We searched for the biaxial strain in the (0001) plane at which the band gap of W2SeS3 (P3m1) equals 0.771 eV to within 0.004 eV. All runs used LDA as implemented in PySCF. The crystal structures had been relaxed beforehand with a different method, PBE+D3(BJ). Runs can be performed at -2.4, -1.2, 0, +1.2 and +2.4 %, and at no other setting.

The starting point was 0 %, which gave 0.764 eV. The value was too low, but one run cannot show the direction. We therefore ran a second calculation at −1.2 % and obtained 0.773 eV.

This meets the tolerance. In total, the search required two runs. An interpolation between the runs places the exact value of 0.771 eV at about −0.93 %.